A crystal with a chosen shear modulus among crystals of three elements

To identify which of 15 crystals of three elements has a shear modulus of 72.2 GPa within 6.0 GPa, we calculate the candidates one at a time with PET-OMat-S in UPET 0.3.1. The following table gives the volume per atom of each candidate as obtained in earlier calculations.

\begin{tabular}{lrr}
\hline
candidate & structure & volume per atom (Å³) \\
\hline
HfTiSi & P-62m & 17.278 \\
Al5Co2Ru3 & Cmmm & 12.849 \\
Ti3Si3N8 & R3 & 11.306 \\
Ni2HgPb & P-6m2 & 18.370 \\
Ga3SbP2 & I-4m2 & 23.717 \\
Al3BN4 & P-43m & 9.396 \\
MnPtSb & P-43m & 20.673 \\
AlIn2Sb3 & P3m1 & 34.332 \\
Ta2VN3 & Pmn2\_1 & 10.240 \\
MnCrSi2 & Pmn2\_1 & 11.877 \\
Zr4Sb5P3 & Pm & 22.000 \\
RuWO4 & P-42\_1m & 11.314 \\
VCoSi2 & Pmmm & 11.826 \\
MnInGe & P4/nmm & 17.806 \\
Ti5Al10Co & P4mm & 15.464 \\
\hline
\end{tabular}

In earlier results for crystals of three elements, the shear modulus is mostly lower where the volume per atom is larger. This guides which candidate we examine next.

For MnPtSb, the first candidate, we obtain a shear modulus of 25.3 GPa. To bring the value up, we select Ti5Al10Co, whose volume per atom of 15.464 Å³ is smaller, and obtain 71.8 GPa. This crystal therefore matches the target of 72.2 GPa, and the search stops after two runs.